The task is to tune the share of Si replaced by Sn for Si3Ge3N8 (R-3m) until its estimated Vickers hardness is 30 GPa, give or take 1 GPa. Each run is a PBE calculation in the unnamed plane-wave code. Runs are possible only at 0, 33.3, 66.7 and 100 %.

We start at 100 %. The result is 16 GPa.
As the first run was made at an end of the range and fell short, there is just one direction left to explore. Trying 33.3 % gives 25 GPa.
Not far enough yet. The next run goes on to 0 %. It gives 30 GPa.
The result lies within the tolerance, so the search is over.

Below are all the runs from above. They appear in the order in which they were made.

\begin{tabular}{lr}
\hline
share replaced (\%) & estimated Vickers hardness (GPa) \\
\hline
100 & 16 \\
33.3 & 25 \\
0 & 30 \\
\hline
\end{tabular}